Selection of a crystal by volume per atom from crystals that contain scandium

The question is which of 12 crystals that contain scandium has a volume per atom of 24.9 Å³, within 0.3 Å³. The volume per atom is calculated with MACE-MPA-0 in MACE 0.3.16, one candidate at a time. The following table lists the candidates with their previously known mean atomic masses.

| candidate | structure | mean atomic mass (u) |
|---|---|---|
| Sc2CdSnO6 | P-6m2 | 41.70 |
| Y2ScAlN4 | Cm | 38.22 |
| ScAsO4 | Cmmm | 30.65 |
| LuScAl2O6 | P4/mmm | 36.99 |
| Y2Sc2AlInN6 | P2/m | 41.13 |
| Y2ScAlO6 | Cm | 34.57 |
| ScCrO3 | R32 | 28.99 |
| ScTiPt2 | Amm2 | 120.75 |
| ScAgPBr | R3m | 65.93 |
| Rb2ScTa2O8 | P4/mmm | 54.29 |
| NaScHf2O6 | I-42m | 52.09 |
| Sc3HfAl2Ga2 | C2/m | 63.35 |

For crystals that contain scandium, earlier calculations indicate that the volume per atom is mostly larger where the mean atomic mass is higher. The search made use of this. The first candidate is ScAsO4, whose volume per atom comes out as 11.0 Å³. Since the value falls short of the target, the next candidate is ScAgPBr, whose mean atomic mass is higher at 65.93 u. Its result is 24.8 Å³. Its result meets the target of 24.9 Å³ within the tolerance, which identifies it as the crystal sought.